I wanted to find the share of Sn replaced by Ge at which SiSn (C2/m) had a lattice parameter b of 3.930 Å, to within 0.020 Å, and ran PBEsol calculations in VASP to find it. I was limited to runs at 0, 25, 50, 75 and 100 %, so no intermediate settings were tried.

I started at 75 %, which gave 4.000 Å. This was too high. With only one result I could not tell which way to move, so the second run was at 100 %, giving 3.923 Å. With that run inside the tolerance, the search was complete after two runs.